This search covered 12 crystals that contain rhodium and sought a volume per atom of 23.991 Å³, within 0.300 Å³. Each candidate was calculated individually with MACE-MPA-0 using MACE 0.3.16.

The following table contains the mean atomic mass of all candidates, which was known in advance.

| candidate | mean atomic mass (u) |
|---|---|
| Co3Rh (R-3m) | 69.9 |
| Rh5Ir (C2/m) | 117.8 |
| AlCu6Rh (P-6m2) | 63.9 |
| Sc3RhC4 (Immm) | 35.7 |
| FeRh2O4 (spinel) | 46.5 |
| Al8Cu3Rh (C2) | 42.5 |
| CeIn3Hg2Rh (P-4m2) | 141.2 |
| LaRh2Ge2 (I4/mmm) | 98.0 |
| Fe2CoRh (Heusler) | 68.4 |
| LaRh3B2 (P6/mmm) | 78.2 |
| Co3Cu2Ag2Rh (P1) | 77.8 |
| NiRh (P4/mmm) | 80.8 |

Among crystals that contain rhodium, a higher mean atomic mass had mostly gone with a larger volume per atom in earlier results, and this was used to select the next candidate.

The search started with LaRh2Ge2 and obtained 18.987 Å³. The value lay below the target, and the search moved to a higher mean atomic mass. The candidate CeIn3Hg2Rh, with a mean atomic mass of 141.2 u, gave 24.118 Å³. The result met the target of 23.991 Å³ within the tolerance, and this crystal was taken as the one sought.